The question is which of 11 crystals that contain germanium has a volume per atom of 13.79 Å³, to within 0.80 Å³. Candidates are calculated one after the other with PBEsol in VASP 6.6.1. For each candidate the mean atomic mass is known in advance, as listed below.

```
candidate,structure,mean atomic mass (u)
W2SiGeO8,Pmmm,49.70
FeGePb,Ima2,111.89
ZnGeH6,R-3,18.01
Si7Ge3Pb2,Cm,69.07
Ge2SnS3,P-3m1,60.02
Nb3Co3Si2Ge,P-6,64.92
HfNb3Si2Ge2,Pm,82.33
Tl3GeF7,P4/mbm,74.43
Ge3Sn3N8,C2,49.01
Cs4HfGeCl12,R-3m,67.12
GeSnBi2Te5,Cm,138.59
```

For crystals that contain germanium, those with a higher mean atomic mass have mostly shown a larger volume per atom in earlier results. The choice of the next candidate follows this pattern. Ge3Sn3N8 is calculated first. The result is 12.90 Å³. The target lies above this value. The next crystal should have a higher mean atomic mass, and W2SiGeO8, at 49.70 u, is chosen. Its result is 10.10 Å³. The result for W2SiGeO8 moved away from the target, against the rule of thumb. The mean atomic mass is therefore not all that counts. The search goes on. Since the result is too low, a candidate with a higher mean atomic mass is chosen. Nb3Co3Si2Ge has a mean atomic mass of 64.92 u and gives 13.33 Å³. This crystal is therefore the one sought, and the search ends.